### A screen of crystals of the Cu3Au type for a target lattice parameter a

Using PBE+D3(BJ) in CP2K, we went through 8 crystals of the Cu3Au type one candidate at a time, looking for one with a lattice parameter a of 4.8470 Å, within 0.0300 Å.

Below, the candidates are listed together with their known mean atomic mass.

```
candidate,mean atomic mass (u)
SrGa3,74.2
NaPb3,161.1
LaPb3,190.1
SrPb3,177.3
SrSn3,110.9
CaPb3,165.4
InAg3,109.6
Ag3Au,130.1
```

In earlier results for crystals of the Cu3Au type, candidates with a higher mean atomic mass mostly also had a larger lattice parameter a, so we let the mean atomic mass steer the search.

The first candidate is Ag3Au, with a lattice parameter a of 4.0718 Å.

The value lies below the target, so we move to LaPb3, whose higher mean atomic mass of 190.1 u should help. It gives 4.9167 Å.

Drawing a straight line through the last two points, we expect the target at a mean atomic mass of roughly 185.2 u. SrPb3, at 177.3 u, is the nearest of those remaining and gives 5.0109 Å.

The rule of thumb fails for SrPb3, whose result moved away from the target. The mean atomic mass is clearly not all that counts, but we keep going. Being above the target, this calls for a candidate with a lower mean atomic mass. NaPb3, at 161.1 u, gives 4.8649 Å.

This meets the target of 4.8470 Å within the tolerance, so the search ends with this crystal.